Sought here is the pressure that gives GaBN2 (R3m) a minimum direct gap of 3.40 eV within 0.01 eV. The values come from PBEsol in VASP. Runs are possible only at 0, 5, 10 and 20 GPa.

First run: 20 GPa, giving 3.60 eV. Starting from an extreme setting gave a value that was too high. That leaves settings on one side only, and 10 GPa comes next, with a result of 3.48 eV. Following a straight line through the last two runs leads to about 3.3 GPa. At 5 GPa, nearest to that, the result is 3.40 eV. Target reached: 5 GPa gives 3.40 eV, close enough to 3.40 eV, after three runs in all.